Finding the pressure that gives SnO2 (rutile) a chosen minimum optical phonon frequency

Which pressure gives SnO2 (rutile) a minimum optical phonon frequency of 148 cm⁻¹, within 2 cm⁻¹? Calculations with rigid-ion Morse, carried out in LAMMPS, settle this. Runs can be carried out at 0, 4, 8 and 12 GPa, and at no other setting.

At 0 GPa, the first calculation gives 171 cm⁻¹. The first run used an extreme setting, and its value was too high. Only settings on one side therefore remain. The next run uses 8 GPa. It gives 149 cm⁻¹. With 149 cm⁻¹ at 8 GPa, the target is met. The search ended after two runs.